Searching among mercury-doped crystals for a chosen change in volume per atom

Goal: find which of 11 mercury-doped crystals has a change in volume per atom of 0.961 %, within 0.200 %. We calculate the change in volume per atom one candidate at a time with PET-OMat-S in UPET 0.3.1. Earlier calculations supply the distance to the site's neighbours of the candidates. They appear in the following table.

```
candidate	crystal structure	defect	mean distance to neighbours (Å)
TlBiSe2	R-3m	Hg-doped, +2% biaxial strain in the (0001) plane, cell of 28 atoms	3.274
BPO4	I-4	Hg-doped, cell of 48 atoms	2.163
BPS4	I-4	Hg-doped, cell of 30 atoms	2.516
Al2InN3	P3m1	Hg-doped, cell of 48 atoms	2.232
Cu3Au	Cu3Au type	Hg-doped, cell of 32 atoms	2.698
Ag3BO3	R-3c	Hg-doped, cell of 28 atoms	2.553
CdTe	wurtzite	Hg-doped, cell of 36 atoms	2.880
NbAl3	I4/mmm	Hg-doped, cell of 36 atoms	2.879
ScAlGa2O6	R3	Hg-doped, cell of 40 atoms	2.354
AlGaO3	R-3	Hg-doped, cell of 40 atoms	2.342
Al8SbAs7	C2	Hg-doped, cell of 32 atoms	2.678
```

Among mercury-doped crystals, a larger distance to the site's neighbours mostly goes with a smaller change in volume per atom, according to earlier results. The search uses this to pick candidates. We begin the search at Hg-doped ScAlGa2O6, which yields 4.929 %. That is too high, so we move to a crystal with a larger distance to the site's neighbours: Hg-doped NbAl3, at 2.879 Å. It gives 1.026 %. This crystal is the one the search looks for, so it stops here.